One at a time, candidates from 14 crystals of two elements are calculated with rVV10 in the unnamed code, until one shows a maximum zone-centre phonon frequency without LO shift of 949.9 cm⁻¹ within 60.0 cm⁻¹. The following values of volume per atom come from earlier calculations on the candidates.

```
candidate,volume per atom (Å³)
C11F7 (C2/m),12.2
HgO (Pnma),17.1
InTe (R3m),37.1
PbS (P4/nmm),27.0
C5F4 (P2_1/c),12.0
GaSe (C2/m),25.6
GaN (P-6m2),14.3
BN (zinc blende),6.0
Sb2Se3 (Pnma),28.9
Y2O3 (P-3m1),13.9
BP (Fmm2),17.0
Se2C (Pa-3),28.9
MoTe2 (P-6m2),27.3
SnSe (Cmcm),28.2
```

In earlier results for crystals of two elements, volume per atom and maximum zone-centre phonon frequency without LO shift have mostly moved in opposite directions, a larger volume per atom going with a lower maximum zone-centre phonon frequency without LO shift. This helps decide which candidate to try.

For the first candidate, SnSe, the result is 155.0 cm⁻¹.

To bring the value up, a crystal with a smaller volume per atom is chosen: BP, at 17.0 Å³. It gives 949.6 cm⁻¹.

This is the crystal the search was looking for, found after two runs.